The target is a volume per atom of 10.94 Å³ for Sc2AlIn2N5 (R3m), with a tolerance of 0.03 Å³. We vary the biaxial strain in the (0001) plane and compute each setting with PBEsol in Quantum ESPRESSO. The setup permits runs at -1.2, 0, +1.2 and +2.4 %. No intermediate or further settings enter the calculation.

We begin with a run at 0 %. It gives 11.15 Å³. The current value is too high. Since stretching a crystal usually gives it more volume, the search moves to −1.2 %, which gives 10.95 Å³. The value falls within the tolerance. We stop the search.